Which of 11 crystals that contain phosphorus has a minimum direct gap of 0.7 eV, within 0.1 eV? We calculate the minimum direct gap for one candidate at a time, with PBE+D3 in GPAW. The atomic positions and cells had been relaxed with PBE before these runs. The mean atomic mass is already known for every candidate. The table lists it.

| candidate | structure | mean atomic mass (u) |
|---|---|---|
| AlGaInP3 | Imm2 | 50.74 |
| InBSbP | P3m1 | 69.59 |
| AlGa2InP4 | Pm | 50.64 |
| BaCa2AsP | P4mm | 64.68 |
| AlGa3As2P2 | Pm | 55.99 |
| AlGa5P6 | P3m1 | 46.79 |
| Al4As3PO16 | I-4 | 25.82 |
| GaInAsP | P3m1 | 72.61 |
| Ga6SbAs4P | R3 | 72.56 |
| Al2InP2N | I-4m2 | 40.79 |
| BaSnP2O8 | C2/m | 37.16 |

Earlier results for crystals that contain phosphorus show a pattern. Those with a higher mean atomic mass mostly have a smaller minimum direct gap. We use this to choose the next candidate. We start with BaCa2AsP. The result is 1.8 eV. The result is too high. A crystal with a higher mean atomic mass should help. We choose GaInAsP, at 72.61 u, and get 0.1 eV. Linear estimate puts the mean atomic mass at about 69.81 u, so InBSbP (69.59 u) is next. It gives 0.4 eV. The search is over, and it found nothing. By the results and the search rule, the mean atomic mass of the wanted crystal should be between 64.68 u and 69.59 u. No untried candidate has a value there. The best result was that of InBSbP, which gave 0.4 eV.